Candidates: 11 crystals of space group Cmmm that contain oxygen. Wanted: a density of 5.803 g/cm³, tolerance 0.100 g/cm³. The density is computed candidate by candidate with PBEsol in GPAW. Already available for all candidates: the mean atomic mass.

```
candidate	mean atomic mass (u)
La3Al2FeO9	44.7
RuSiO4	32.2
Mg3ZnO4	25.3
HfTiS2O2	53.7
VFeO4	28.5
SrNi2O3	42.2
NbRuO4	43.0
LuTaO4	70.0
NbTeO	78.8
GePbO4	57.3
MoTe2O9	41.3
```

Known trend for crystals of space group Cmmm that contain oxygen: mean atomic mass and density mostly rise together. The choice of candidates follows this.

LuTaO4 is calculated first. It gives 9.114 g/cm³. That is too high. Next comes a crystal with a lower mean atomic mass: RuSiO4, at 32.2 u. It gives 5.865 g/cm³. The target was 5.803 g/cm³. This crystal meets it. No further candidates are needed.